## Identifying a crystal with a given Young's modulus among crystals that contain mercury

Using Stillinger-Weber in LAMMPS, we calculate the Young's modulus of 11 crystals that contain mercury one by one until a value of 72 GPa, within 1 GPa, is found. For each candidate, the volume per atom from earlier calculations is given in the table below.

```
candidate    structure  volume per atom (Å³)
ZnCdHgSe3       C222_1                26.079
Hg5TeSe2S2         R3m                27.813
Zn3HgTe2SeS       P3m1                25.833
Zn2HgSeS2           Cm                22.614
Cd3HgTe3S         Imm2                31.474
Zn2CdHg3Te6         P1                31.871
Cd3Hg5S8          P3m1                25.022
Cd3HgSeS3         P3m1                25.592
Hg6Te3Se2S        P3m1                30.217
ZnHg2S3           P3m1                23.201
CdHgSeS          I-4m2                26.410
```

Earlier results for crystals that contain mercury show a tendency for the Young's modulus to be lower when the volume per atom is larger. This is used to guide the selection.

For Cd3Hg5S8, the first candidate, the Young's modulus comes out as 78 GPa.

The result lies above the target. Moving to a larger volume per atom, we calculate CdHgSeS (volume per atom 26.410 Å³) and find 73 GPa.

This crystal is therefore the one that was sought, and the search ends after two runs.